We searched 13 crystals that contain strontium for one with a longitudinal speed of sound of 5.576 km/s, within 0.100 km/s. Each candidate was calculated in turn with PBE in CP2K.

For each candidate, the volume per atom is known from earlier calculations, as shown in the following table.

| candidate | structure | volume per atom (Å³) |
|---|---|---|
| SrLi2Si2 | I4/mmm | 21.2 |
| BaSrSO | R3m | 25.2 |
| Sr6BiAsN2 | Fm-3m | 28.1 |
| SrAs2O6 | P-31m | 13.2 |
| SrScGeH | P-6m2 | 21.5 |
| Sr2SeS | P4/mmm | 29.7 |
| SrLi3GaTe4 | P-43m | 31.8 |
| BaSrHfTiO6 | F-43m | 13.6 |
| SrLi3ScTe4 | P-43m | 34.0 |
| SrZrSeO2 | P4/mmm | 19.4 |
| Sr6BiSbN2 | Fm-3m | 28.9 |
| SrHfO3 | cubic perovskite | 14.1 |
| Sr5Pb3 | I4/mmm | 38.9 |

We guided the choice by a trend seen in earlier results for crystals that contain strontium. Those with a larger volume per atom mostly show a lower longitudinal speed of sound.

1. We began with SrLi3ScTe4, which gives 3.311 km/s.
2. The result falls short of the target. SrZrSeO2, with its smaller volume per atom of 19.4 Å³, gives 6.017 km/s.
3. A straight line through the last two results puts the target at a volume per atom of about 21.8 Å³. Of the remaining candidates, SrScGeH comes nearest (21.5 Å³). It gives 4.625 km/s.
4. A straight line through the last two results points to a volume per atom near 20.1 Å³. The nearest candidate left is SrLi2Si2 (21.2 Å³), and it gives 5.627 km/s.

The result lies within the tolerance. This crystal is the one sought for a target of 5.576 km/s, found after four runs.